Target: a volume per atom of 12.528 Å³ ± 0.010 Å³ for Zr3CN2 (Immm), by adjusting the strain along [001] under uniaxial stress. Calculations: PBE, SIESTA. Runs are restricted to -2, -1, 0, +1 and +2 %, and no other settings can be requested.

A first run at -2 % yields 12.383 Å³. So far the result is too low. It is known that stretching a crystal usually gives it more volume, so -1 % is the next setting to try. It gives 12.452 Å³. A linear estimate from the last two points puts the target near +0.1 %. We run at 0 %, the closest setting, and get 12.521 Å³. This is within the tolerance, so the search ends.